At which biaxial strain in the (111) plane does the density of Ge (diamond) reach 5.20 g/cm³, within 0.01 g/cm³? This is determined here through r2SCAN calculations in VASP. The admissible settings are limited to 0, +1, +2 and +3 %.

At +2 %, the initial calculation yields 5.11 g/cm³.

At this stage the result is too low. It is known that stretching a crystal usually lowers its density. The search therefore moves to 0 %, where the value is 5.28 g/cm³.

On a linear estimate from the last two runs, about +0.9 % is required. The run at +1 %, closest to this, gives 5.19 g/cm³.

This meets the target within the tolerance. The search concludes after three runs.